Finding the biaxial strain in the (001) plane at which TaN (I4_1md) reaches a target band gap

The aim was to find the biaxial strain in the (001) plane that brings the band gap of TaN (I4_1md) to 0.46 eV, within a tolerance of 0.01 eV, on the basis of PBEsol calculations carried out in Quantum ESPRESSO. Runs can be carried out only at -2, -1, 0, +1 and +2 %, with no intermediate settings.

The search starts at 0 % with a result of 0.57 eV. The result lies above the target. Because the direction of change is not yet known, a second run at -1 % was performed, which gives 0.51 eV.

From a straight line through the last two points, the target should lie at roughly -1.8 %. The run at -2 %, the nearest setting available, yields 0.46 eV. The result lies close enough to 0.46 eV to fall within the tolerance, and no further runs are needed.